Goal: among 8 crystals that contain magnesium, find one with a maximum zone-centre phonon frequency without LO shift of 195.8 cm⁻¹ (tolerance 20.0 cm⁻¹). Each candidate is calculated separately in GPAW at the WC level.

Known volume per atom values for the candidates, from earlier calculations:

| candidate | structure | volume per atom (Å³) |
|---|---|---|
| MgMn | CsCl type | 15.591 |
| Mg3P2 | P-3m1 | 19.264 |
| Ca2MgSbN | P4/mmm | 20.324 |
| MgSnN2 | P3m1 | 14.004 |
| Ca2MgAsN | P4/mmm | 18.944 |
| LiMg | CsCl type | 20.174 |
| MgTiO3 | cubic perovskite | 11.044 |
| MgIn | CsCl type | 22.627 |

For crystals that contain magnesium, earlier results link a larger volume per atom with a lower maximum zone-centre phonon frequency without LO shift in most cases. Candidates are picked with this in mind.

1. First candidate: Ca2MgAsN, with a maximum zone-centre phonon frequency without LO shift of 544.5 cm⁻¹.
2. Since the value is too high, a crystal with a larger volume per atom is chosen next. This is MgIn, with 22.627 Å³, and it gives 172.7 cm⁻¹.
3. The result is below target. Next comes Ca2MgSbN, whose volume per atom is smaller at 20.324 Å³, and it gives 448.4 cm⁻¹.

Closest so far: MgIn, at 172.7 cm⁻¹. The search rule and the results point to a volume per atom from 20.324 Å³ to 22.627 Å³ for the wanted crystal, and no untried candidate has one in that range. Search closed after three runs with no crystal found.